# Finding the strain along [1-100] under uniaxial stress that gives InSe (P6_3/mmc) a chosen minimum direct gap

The question here is at which strain along [1-100] under uniaxial stress the minimum direct gap of InSe (P6_3/mmc) reaches 1.045 eV, within 0.010 eV. We answer it with mBEEF calculations in VASP. The geometry of each crystal comes from an earlier relaxation with HSE06+D3. The settings we can run are -1, 0, +1 and +2 %, and those are the only ones available to us.

The first run is at 0 %, and it gives 1.015 eV. That is too low, and from one run we can't tell which way to go. So we try +1 % as well, which gives 0.939 eV. That made things worse, which tells us to go the other way. At -1 % we get 1.077 eV. No setting hits the target here. The neighbours -1 % and 0 % bracket 1.045 eV, yet both miss by more than the tolerance. The nearest result comes from 0 %, at 1.015 eV, and a straight line between the two puts the crossing near -0.5 %.